## Finding the share of Ni replaced by Co that gives NiSi2 (fluorite) a desired volume per atom

At which share of Ni replaced by Co does the volume per atom of NiSi2 (fluorite) come to 12.957 Å³, within a tolerance of 0.030 Å³? To answer this, a series of PET-OMat-S calculations was run in UPET. Calculations are available only at 0, 25, 50, 75 and 100 %, so the answer can be given only in terms of these settings.

A first calculation at 100 % gives a value of 12.812 Å³. With the first run at one end of the range producing a value that was too low, only settings lying on one side were left to examine. Of these, 75 % came next, and the result was 12.841 Å³. Since the step moved towards the target but did not reach it, the next run goes further in the same direction, to 50 %, and returns 12.940 Å³. This lies within the tolerance of the target, and the search therefore ends here.